Which of 16 crystals of three elements has a formation energy of -1.4947 eV/atom, within 0.2000 eV/atom? Candidates are calculated one at a time with r2SCAN in VASP 6.6.1. Mean nearest-neighbour distances for each candidate, from earlier calculations:

```
candidate     structure  mean nearest-neighbour distance (Å)
Cu2AgSn3           R-3c                               2.6256
WSnSe4             Imma                               2.5674
LuYO3              C2/m                               2.2329
IrWO4              Cmmm                               1.9716
CrWO6              Imma                               1.7363
Si5GeSn2           Cmm2                               2.4453
Al3P2N               Pm                               2.0914
NiPdSi2            P2_1                               2.3947
RuWC                R3m                               2.1174
ZnSnO3           I4/mcm                               2.0604
Pt4Si3Ge         Pmc2_1                               2.4291
NbTlPt     half-Heusler                               2.7239
BaZrO3           I4/mcm                               2.2673
InCuAg2           P-6m2                               2.7587
TaNbC2             Pmmn                               2.2230
Nb3WO8             C2/m                               1.9967
```

Previous data on crystals of three elements link a larger mean nearest-neighbour distance to a higher formation energy in most cases, and that steers which candidate comes next.

The search starts with NbTlPt, whose formation energy comes out at -0.2225 eV/atom. Above target, so the next pick is Si5GeSn2, whose mean nearest-neighbour distance, 2.4453 Å, is smaller. Result: 0.1140 eV/atom. This goes the wrong way, with Si5GeSn2 further from the target than the previous candidate. More than mean nearest-neighbour distance matters here, and the search carries on. With the value too high, Al3P2N comes next for its smaller mean nearest-neighbour distance of 2.0914 Å, and it gives -0.8301 eV/atom. The linear estimate from the last two results is a mean nearest-neighbour distance of about 1.8423 Å. Of the crystals left, CrWO6, at 1.7363 Å, is nearest, and it gives -1.7639 eV/atom. With the value too low, IrWO4 comes next for its larger mean nearest-neighbour distance of 1.9716 Å, and it gives -1.5330 eV/atom. Found it. This crystal meets the tolerance after five runs.